Which of these 15 crystals that contain platinum has a basal-plane phonon-limited resistivity at 300 K of 20.0 μΩ cm, give or take 0.6 μΩ cm? We go through them one by one, computing the basal-plane phonon-limited resistivity at 300 K with r2SCAN in the unnamed code. Earlier calculations provide the Drude plasma energy for all of the candidates, collected in this table:

| candidate | Drude plasma energy (eV) |
|---|---|
| Al3NiPtRu (P4mm) | 5.3 |
| PtRh (P4/mmm) | 9.1 |
| PtSb (NiAs type) | 6.5 |
| Au3Pt (P-6m2) | 7.4 |
| CaPt5 (P6/mmm) | 5.1 |
| AuPt2 (I4/mmm) | 6.3 |
| PdPt2 (I4/mmm) | 7.7 |
| Ta2Al3Pt (R-3m) | 4.0 |
| NbPtRh2 (P4/mmm) | 4.9 |
| CuPt3 (I4/mmm) | 5.0 |
| SrGa3Pt (I4mm) | 5.6 |
| AgPt (WC type) | 7.2 |
| PtRu (P4/nmm) | 7.6 |
| NiPtGe (P4/nmm) | 3.6 |
| Pt3W (I4/mmm) | 5.2 |

Among earlier results for crystals that contain platinum, those with a higher Drude plasma energy mostly have a lower basal-plane phonon-limited resistivity at 300 K, so that is what guides the choice here.

The first candidate is PtRh, with a basal-plane phonon-limited resistivity at 300 K of 7.5 μΩ cm. Since that is too low, SrGa3Pt, with a lower Drude plasma energy of 5.6 eV, is next. Result: 16.7 μΩ cm. Following a straight line through the last two results lands at a Drude plasma energy near 4.3 eV. Ta2Al3Pt, at 4.0 eV, is the nearest remaining match, and it gives 20.3 μΩ cm. So this is the crystal we were looking for.